A search for a given ionisation energy among films with (11-20) faces

Using the unnamed code with r2SCAN, candidates from 10 films with (11-20) faces are calculated one by one until the ionisation energy matches 7.18 eV within 0.09 eV.

From earlier calculations, the band gap is already known for each candidate:

```
candidate,crystal structure,film,band gap (eV)
Al2O3(11-20),R-3c,9.6 Å,4.0
GaIn4P5(11-20),R3m,8.2 Å,1.7
GaAlP2(11-20),P3m1,7.7 Å,2.1
ZnSe(11-20),wurtzite,6.1 Å,2.8
GaInSbAs(11-20),R3m,8.5 Å,1.1
Y2ScAlO6(11-20),P-6m2,7.1 Å,3.7
K4ZnP2(11-20),R-3m,13.9 Å,0.8
MgCd2O3(11-20),P3m1,3.5 Å,2.1
LiNbO3(11-20),R3c,5.2 Å,3.8
MgSiN2(11-20),P3m1,9.3 Å,2.2
```

To pick the next candidate, we use a trend seen in earlier results for films with (11-20) faces: a larger band gap mostly comes with a higher ionisation energy.

1. First, ZnSe(11-20) is calculated, giving 6.18 eV.
2. Since the result is too low, we pick a crystal with a larger band gap, namely Y2ScAlO6(11-20) (3.7 eV), and get 5.30 eV.
3. Moving to Y2ScAlO6(11-20) took the value away from the target. Since band gap does not tell the whole story, the search continues. Since the result is too low, we pick a crystal with a larger band gap, namely Al2O3(11-20) (4.0 eV), and get 7.23 eV.

Here the search ends, since this is the crystal we wanted.